The task is to find, among 12 crystals of space group R-3m, one with a volume per atom of 12.69 Å³, within 0.30 Å³. Candidates are calculated one after another with PBEsol in VASP.

We already have the mean atomic mass for each crystal, as follows.

```json
[
  {"candidate": "Ag5Ge2", "mean atomic mass (u)": 98},
  {"candidate": "Co2Cu3", "mean atomic mass (u)": 62},
  {"candidate": "ZnSiN2", "mean atomic mass (u)": 30},
  {"candidate": "Co3Rh", "mean atomic mass (u)": 70},
  {"candidate": "Fe3Pt", "mean atomic mass (u)": 91},
  {"candidate": "Hf2Mo3C5", "mean atomic mass (u)": 70},
  {"candidate": "TaNbCN", "mean atomic mass (u)": 75},
  {"candidate": "Al4InN5", "mean atomic mass (u)": 29},
  {"candidate": "CdSnS2", "mean atomic mass (u)": 74},
  {"candidate": "Mn6GaInC2", "mean atomic mass (u)": 54},
  {"candidate": "Fe2Co3Pd3", "mean atomic mass (u)": 76},
  {"candidate": "Mg3ZnO4", "mean atomic mass (u)": 25}
]
```

For crystals of space group R-3m, earlier results suggest that the volume per atom is mostly larger where the mean atomic mass is higher. We use this as a guide.

1. Starting with Hf2Mo3C5, we obtain 10.87 Å³.
2. The result lies below the target, so we pick Fe2Co3Pd3, whose mean atomic mass of 76 u is higher. Its result is 12.49 Å³.

With this result inside the tolerance, the search stops here, after two runs.